# The biaxial strain in the (001) plane required for a target band gap in AlGaIn2O6 (Cm)

A series of PBE calculations with CP2K was used to identify the biaxial strain in the (001) plane at which the band gap of AlGaIn2O6 (Cm) comes to 2.13 eV, within 0.01 eV. The crystal structures had previously been relaxed with PBEsol. Calculations are available only at the following settings: -0.75, 0, +0.75 and +1.5 %.

The first setting, 0 %, gives a value of 2.05 eV.

This is too low, and since the direction of change is not yet known, a second run was made at +0.75 %. It gives 1.95 eV.

A linear estimate from the last two results places the target near −0.60 %. At the closest available setting, −0.75 %, we obtain 2.13 eV.

The tolerance is thus satisfied, and the search terminates after three runs.